### A target volume per atom: choosing among crystals of space group Amm2

The task: among 10 crystals of space group Amm2, find one with a volume per atom of 11.57 Å³, within 0.90 Å³. Each candidate takes a PBEsol calculation in VASP, run one after another. Here are the candidates with their known mean atomic mass:

```
candidate      mean atomic mass (u)
Sr2ScNbO6                     40.91
Al2CoNi4Si3                   43.19
Mn2FeCo3P3                    48.38
Cu5RhMo2                      76.57
Na2NbAg4BiTe8                112.51
Mn5FeSn2                      70.99
CdAu2GeSe4                   111.86
ZnHg3Te4                     147.19
Li2TaNbO6                     38.37
GaIn3As2P2                    78.25
```

We can use a trend from earlier results: in crystals of space group Amm2, a higher mean atomic mass usually comes with a larger volume per atom.

We start with ZnHg3Te4. Its volume per atom comes out as 32.89 Å³. That is too high, so the next crystal should have a lower mean atomic mass: Mn5FeSn2, with 70.99 u. It gives 13.16 Å³. Too high. We pick a crystal with a lower mean atomic mass, Mn2FeCo3P3 (48.38 u), and get 10.73 Å³. So this is the crystal we wanted, found after three runs.